Goal: a lattice parameter c of 7.9217 Å for Co3Rh (P-6m2), within 0.0100 Å, set by pressure. All runs are PBEsol calculations in VASP. Only the following settings are available for runs: 0, 5, 10 and 20 GPa.

Starting at 0 GPa gives 8.0291 Å.

Pressure usually shortens the lattice parameters. As the value is too high, 10 GPa is the next setting to try. It gives 7.9256 Å.

The result lies within the tolerance, and no further runs are needed.